**The mean nearest-neighbour distance of Ga2O3 (C2/m) as a function of share of Ga replaced by Al**

Calculations with MACE-MPA-0 in MACE are used to answer one question: at which share of Ga replaced by Al does Ga2O3 (C2/m) reach a mean nearest-neighbour distance of 1.8829 Å, within 0.0040 Å? Only a fixed set of settings can be run: 0, 25, 50, 75 and 100 %.

A first calculation at 100 % gives 1.8041 Å. The opening run, at one extreme of the settings, fell short of the target. Because of this, only settings on one side are left. We try 50 % next and obtain 1.8204 Å. The change helped, yet the target is still ahead. The next run, at 25 %, yields 1.8738 Å. The last step went the right way but not far enough. The next run goes further, to 0 %, and gives 1.8855 Å. That is close enough to 1.8829 Å, and we can stop here. For exactly 1.8829 Å, interpolation between the runs suggests a setting of about 5.6 %.